### Tuning the band gap of Al2GaAs2P (P3m1) through the biaxial strain in the (0001) plane

At which biaxial strain in the (0001) plane does the band gap of Al2GaAs2P (P3m1) come to 1.560 eV, within 0.020 eV? Calculations with HSE06@PBE in GPAW answer this. Before these calculations, the crystal structures had been relaxed with PBE. At present, the runs are limited to 0, +0.75, +1.5 and +2.25 %.

A first calculation at 0 % yields 1.892 eV. A first run at the edge of the range gave a value that was too high. Because settings remain on one side only, +1.5 % is tried next. It gives 1.563 eV. Since this lies within the tolerance of the target, no further runs are needed.